Question: what pressure gives ScAs (rock salt) a lattice parameter a of 5.3740 Å, within 0.0070 Å? The runs below use PBEsol as implemented in ABINIT 10.8.3. Runs are available at 0, 2, 4 and 8 GPa and at no other settings.

The first run, at 0 GPa, gives 5.4106 Å.

Result so far: too high. It is known that pressure usually shortens the lattice parameters, which points to 2 GPa. That run gives 5.3733 Å.

With 5.3733 Å at 2 GPa, the target of 5.3740 Å is met, using two runs in all.